# Target effective hole mass: candidates from crystals of four elements

Which of these 10 crystals of four elements comes to an effective hole mass of 0.64 mₑ within 0.06 mₑ? Candidates are taken one at a time, with TPSS calculations in VASP 6.6.1. The crystal structures had been relaxed beforehand with PBEsol. Values of minimum direct gap already calculated for the candidates:

```
candidate	minimum direct gap (eV)
Sc2AlBiO6 (P-6m2)	2.156
Zr2GeSnO8 (Cmm2)	2.705
AlGaSbP (Pmm2)	0.479
GaB3P2N2 (P3m1)	0.602
AlGaB2N4 (Cm)	3.937
MgZn2CdO4 (P3m1)	0.473
Mg3Hg2SeS4 (R3m)	0.405
Ba2TaAlO6 (Fm-3m)	3.686
TiSnPb2O6 (P4mm)	2.133
Lu2TaNbO8 (P2)	3.744
```

Earlier results for crystals of four elements show that those with a larger minimum direct gap mostly have a larger effective hole mass, which guides the choice here.

A first run on MgZn2CdO4 returns an effective hole mass of 0.53 mₑ. Below target, hence a candidate with a larger minimum direct gap: GaB3P2N2, with 0.602 eV, giving 0.39 mₑ. GaB3P2N2 does not follow the rule of thumb: its result is further from the target. Minimum direct gap alone is not enough to guide the choice, and we go on. As the result is below the target, the next candidate should have a larger minimum direct gap. Sc2AlBiO6, at 2.156 eV, comes out at 0.90 mₑ. Above target, hence a candidate with a smaller minimum direct gap: TiSnPb2O6, with 2.133 eV, giving 0.65 mₑ. This crystal is the one sought, and the search ends.